### Ge4Se3S (Pm): matching a target transverse strain by varying the strain along [010] under uniaxial stress

We searched for the strain along [010] under uniaxial stress that gave Ge4Se3S (Pm) a transverse strain of 1.11 %, within 0.10 %. The calculations used r2SCAN+rVV10 in VASP 6.6.1. The available settings were -2, -1, +1 and +2 %. No others could be used.

The search began at -1 %, which gave 0.52 %.
So far the result was too low. It is known that a crystal that is stretched in one direction usually shrinks across it. That pointed to -2 % as the next setting. The run gave 1.06 %.
The result was close enough to the target of 1.11 %. The search ended after two runs.